**Share of Ba replaced by Pb as a means of setting the longitudinal speed of sound of BaSe (rock salt)**

For BaSe (rock salt), the question is which share of Ba replaced by Pb brings the longitudinal speed of sound to 3.64 km/s, within 0.02 km/s. This is answered by calculations with PBE in VASP 6.6.1. Runs are limited to 0, 25, 75 and 100 %, and no intermediate settings are available.

Starting at 25 %, we obtain 3.45 km/s.

Because this is below the target and one run cannot show the trend, a second run at 75 % is needed. It yields 3.24 km/s.

The last step went the wrong way, so the next run is at 0 %, on the other side. It gives 3.63 km/s.

This agrees with the target of 3.64 km/s within the tolerance, and the search ends after three runs.